### A target density among crystals that contain antimony

Here we have 13 crystals that contain antimony, and we want the one whose density is 6.32 g/cm³, give or take 0.10 g/cm³. The density of each candidate gets calculated with rVV10 in VASP, one after the other.

Here is the mean atomic mass of each candidate, which is already known:

```
candidate    structure  mean atomic mass (u)
AlGaSbP           P3m1                  62.4
GeBiSbS4           R3m                  75.9
ScGe2SbTe5        P3m1                 105.6
SbS2              C2/m                  62.0
GeBi2Sb2Se7       P3m1                 107.2
AlGaSbN            R3m                  58.1
Mg3Sb2P4         P-43m                  48.9
ZrPtSb2Br2          Pm                 114.9
In4Sb3N          P-43m                 104.8
AlB2SbN2            Cm                  33.1
AlGe2SbTe5        P3m1                 103.6
CdNiSb3           I4mm                 107.3
GeSb2Te2Se2        R3m                 104.2
```

Here is what guides the choice: among crystals that contain antimony, a higher mean atomic mass mostly goes with a higher density, going by earlier results.

Our first calculation is for Mg3Sb2P4, which comes to 3.08 g/cm³.

This undershoots. The search turns to CdNiSb3, whose mean atomic mass is higher at 107.3 u. The result is 6.97 g/cm³.

Drawing a straight line through these two points, the target falls near a mean atomic mass of 97.5 u. Closest among the remaining crystals is AlGe2SbTe5 (103.6 u), which gives 5.74 g/cm³.

Below the target. Next is GeBi2Sb2Se7, whose mean atomic mass is higher at 107.2 u, giving 6.30 g/cm³.

Here we have it: this crystal is the one we wanted.